The question is at which share of Si replaced by Al the lattice parameter c of TiSi2 (Cmcm) reaches 6.8901 Å, within 0.0100 Å. We answer it with r2SCAN calculations in the unnamed code. Any run has to use one of 0, 37.5, 50, 75 and 100 %. Settings in between are not available.

Run one, at 0 %: 6.9847 Å. The first run used an end of the available range and gave a value above the target. Only settings on one side remain, so 50 % is run next. It gives 6.8432 Å.

From the last two runs, a straight line gives about 33 %. Closest available is 37.5 %, which gives 6.8920 Å. This is close enough to 6.8901 Å, within the tolerance. The search ends after three runs.